### Finding the biaxial strain in the (010) plane at which TiSi (Cmmm) reaches a chosen minimum optical phonon frequency

The question is at which biaxial strain in the (010) plane the minimum optical phonon frequency of TiSi (Cmmm) reaches 143.25 cm⁻¹, to within 1.00 cm⁻¹. We answer it by calculation with MACE-MPA-0 in MACE. The calculations are limited to a fixed set of settings, namely -1, -0.5, 0, +0.5 and +1 %, and no values in between are available.

Starting at 0 %, we find 147.81 cm⁻¹. The value is above the target. With a single point the direction is not yet known, so a second run follows at +0.5 %. It gives 153.37 cm⁻¹. From a linear estimate based on the last two runs, the target should lie near −0.41 %. The run at −0.5 %, as close as the settings allow, gives 143.05 cm⁻¹. This is within the tolerance, and the search is complete after three runs.